The aim was to find which of 14 crystals that contain indium has a formation energy of -1.639 eV/atom, within 0.020 eV/atom. Candidates were calculated one after another using r2SCAN in VASP. The following table lists the mean atomic mass, which is known for every candidate.

| candidate | structure | mean atomic mass (u) |
|---|---|---|
| GaIn4BAs3P3 | Cm | 71.5 |
| In2BiP | P-4m2 | 117.4 |
| InSi | I-4m2 | 71.5 |
| Ga2In3AsN4 | Imm2 | 61.5 |
| ScGa2In3N6 | C2 | 51.1 |
| Al2Ga2InP5 | Cm | 46.3 |
| In5Sb2AsP2 | R3m | 95.4 |
| In2BiSb | P-4m2 | 140.1 |
| Ga2InBi2As | Cm | 124.5 |
| AlInSbAs | P-4m2 | 84.6 |
| GaIn3Te2Se2 | F222 | 103.4 |
| GaInBiAs | R3m | 117.1 |
| AlInCu2O5 | P6_3/mmc | 38.8 |
| Ga5InSb6 | P3m1 | 99.5 |

The search is guided by a trend seen in earlier results for crystals that contain indium. In these, a higher mean atomic mass is mostly accompanied by a higher formation energy.

The first candidate was Ga2InBi2As, with a formation energy of -0.127 eV/atom. With the result above the target, we turned to AlInCu2O5, whose mean atomic mass of 38.8 u is lower. It yielded -1.646 eV/atom. It is therefore the crystal that was looked for. The search required two runs.